In search of the right biaxial strain in the (001) plane: the mean nearest-neighbour distance of Fe3PdN (Pm-3m)

At which biaxial strain in the (001) plane does the mean nearest-neighbour distance of Fe3PdN (Pm-3m) reach 2.0449 Å, within 0.0040 Å? Calculations with PBEsol in VASP are used to answer this question. Calculations are available only at the following settings: -1.5, 0, +1.5 and +3 %.

The search begins at +3 %, where the result is 2.0659 Å. It is well established that stretching a crystal usually moves its atoms apart. As the current result was too high, the setting 0 % was the sensible next choice, and it returned 2.0570 Å. The step helped but fell short, so the setting is pushed on to -1.5 %, giving 2.0364 Å. Between the neighbouring settings -1.5 % and 0 %, the results straddle 2.0449 Å, and neither is close enough to count as a success. Of the two, -1.5 % comes nearer, giving 2.0364 Å. A linear estimate places the target at roughly -0.9 %.